Calculations with PBEsol, performed with ABINIT 10.8.3, are used to establish at which biaxial strain in the (001) plane the mean nearest-neighbour distance of CaBrCl (P2/m) comes to 2.7701 Å within 0.0006 Å. The settings open to calculation are restricted to -2.4, -1.2, 0, +1.2 and +2.4 %.

The first run, at 0 %, gives 2.7685 Å.

The value obtained so far is too low. Since stretching a crystal usually moves its atoms apart, the next run is made at +2.4 %, which gives 2.7806 Å.

The results at 0 % and +2.4 % bracket the target. A run is therefore made at +1.2 %, between them, and yields 2.7714 Å.

Between 0 % and +1.2 %, which are adjacent among the available settings, the result passes through the target of 2.7701 Å. Neither setting, however, gives a value within the tolerance. The nearest value, 2.7714 Å, is found at +1.2 %, and a straight line between the two results meets the target at about +0.7 %.